There are 11 films that contain nickel to choose from. We want one whose density of states near the Fermi level is 0.577 states/eV per atom, within 0.040 states/eV per atom, and we calculate one candidate at a time with PBE in VASP 6.6.1. For every candidate, the mean nearest-neighbour distance is already known from earlier calculations. Here they are.

| candidate | crystal structure | film | mean nearest-neighbour distance (Å) |
|---|---|---|---|
| TiNi4W(100) | C2/m | 3.9 Å | 2.5770 |
| CoNi3Si3Sn(100) | – | 8 Å, Sn at the surface | 2.3068 |
| Ni2IrRuSi4(010) | – | 12 Å, Ru at the surface | 2.3190 |
| Mg2Ni7S6(10-11) | – | 12 Å, Mg at the surface | 2.2614 |
| NiPtRu2(110) | P4mm | 5.7 Å | 2.5630 |
| CoNiSi4(100) | Pmmn | 3.8 Å | 2.3011 |
| Co2NiSi6(100) | Immm | 5.7 Å | 2.3069 |
| NiIrGe2(100) | Pmn2_1 | 7.3 Å | 2.4015 |
| LaZnNi(10-10) | P-62m | 12.6 Å | 2.7091 |
| NiSi(001) | Pnma | 11.3 Å | 2.2850 |
| FeNi(110) | P4/mmm | 7.1 Å | 2.4735 |

Earlier results for films that contain nickel show that those with a larger mean nearest-neighbour distance mostly have a higher density of states near the Fermi level. We use this to guide the choice. The first candidate is CoNi3Si3Sn(100), which gives 0.393 states/eV per atom. That is too low, so next we pick a crystal with a larger mean nearest-neighbour distance: Ni2IrRuSi4(010), at 2.3190 Å. It gives 0.379 states/eV per atom. For Ni2IrRuSi4(010) the value went the wrong way, although the rule of thumb said otherwise. The mean nearest-neighbour distance alone does not decide the outcome, and we continue. We are below the target, so the next crystal should have a larger mean nearest-neighbour distance. NiIrGe2(100) fits, with 2.4015 Å, and gives 0.602 states/eV per atom. This is within the tolerance of the target, so this crystal is the one we were looking for.